Using GPAW 26.7.0 at the PBEsol level, we search for the strain along [100] under uniaxial stress at which Si3Ge (Cm) attains a volume per atom of 20.830 Å³, to within 0.009 Å³. The search is restricted to the discrete settings -0.5, 0, +0.5 and +1 %.

Starting at −0.5 %, we obtain 20.711 Å³.

The result to date is too low. It is established that stretching a crystal usually gives it more volume, so the search continues with 0 %, for which a value of 20.770 Å³ is obtained.

The last two runs, joined by a straight line, indicate a setting of about +0.51 %. The nearest available choice is +0.5 %, returning 20.830 Å³.

The result agrees with 20.830 Å³ to within the tolerance, so the search ends here, after three runs in total.